## A beginner's guide to choosing among crystals that contain cadmium by longitudinal speed of sound

The task is to pick, from 12 crystals that contain cadmium, the one whose longitudinal speed of sound is 5.1 km/s within 0.1 km/s. We work through the candidates one by one, using PBEsol in VASP.

For every candidate, the mean atomic mass is already known. The table lists it.

| candidate | mean atomic mass (u) |
|---|---|
| ScCdPS (R3m) | 55.10 |
| Zn2CdTe2Se (I-4m2) | 96.22 |
| Zn4CdSe3S2 (I-4m2) | 67.50 |
| MgCdTeSe (P3m1) | 85.82 |
| MgZn8CdO10 (P3m1) | 40.99 |
| MgBeCdS3 (P3m1) | 40.32 |
| CdPb2Te3 (P-3m1) | 151.60 |
| CdCo3O4 (Pm-3m) | 44.15 |
| MgZn2CdS4 (R3m) | 49.46 |
| MgCdHgTe3 (Imm2) | 120.02 |
| CdP4 (P2_1/c) | 47.26 |
| MgCd5Te4Se2 (P3m1) | 104.56 |

When we look at earlier results for crystals that contain cadmium, a higher mean atomic mass tends to go with a lower longitudinal speed of sound. That gives us a sensible way to choose.

Starting with MgBeCdS3, we get a longitudinal speed of sound of 5.3 km/s.

Too high. The next candidate should have a higher mean atomic mass, so we take CdP4, at 47.26 u, and get 5.2 km/s.

This crystal matches the target closely enough, and the search is complete.